### Tuning the c-axis product of resistivity and mean free path of YB2 (P6/mmm) by pressure

Using the unnamed code and r2SCAN, a series of runs was performed on YB2 (P6/mmm) to locate the pressure at which its c-axis product of resistivity and mean free path equals 14.878 ×10⁻¹⁶ Ω m² within 0.010 ×10⁻¹⁶ Ω m². Results can be obtained at 0, 3, 6 and 12 GPa, but not at intermediate or further settings.

A first calculation at 0 GPa gives a value of 14.985 ×10⁻¹⁶ Ω m². With the first run at the outermost setting and its value too high, only settings on the opposite side are left to consider. The next run, at 6 GPa, gives 14.878 ×10⁻¹⁶ Ω m². As this lies within the tolerance around the target value, 14.878 ×10⁻¹⁶ Ω m², the search stops here after two runs.